## Finding a target Young's modulus among crystals of space group C2

Candidates are 10 crystals of space group C2. Want Young's modulus at 41.4 GPa, within 3.0 GPa. SevenNet-0 in SevenNet, one at a time. Volume per atom of the candidates, from earlier calculations:

```
candidate,volume per atom (Å³)
CoCu,11.432
Hf3Si3N8,11.794
NaLiAl2Si4O12,10.267
Ni2Pt2RhRu,13.570
CdSi2GeO7,11.256
CdSi2SnO7,12.400
CdSi2PbO7,13.065
V2ZnCdO7,13.682
LaLuTa2O8,13.037
YScTaNbO8,12.028
```

We pick using a trend seen before in crystals of space group C2. Those with a larger volume per atom mostly have a lower Young's modulus. The trend is not assumed beyond crystals of space group C2. First calculation, CdSi2PbO7: 118.3 GPa. Over target, so larger volume per atom next. Candidate V2ZnCdO7, volume per atom 13.682 Å³. Result: 42.0 GPa. That matches the target of 41.4 GPa. This is the crystal we looked for.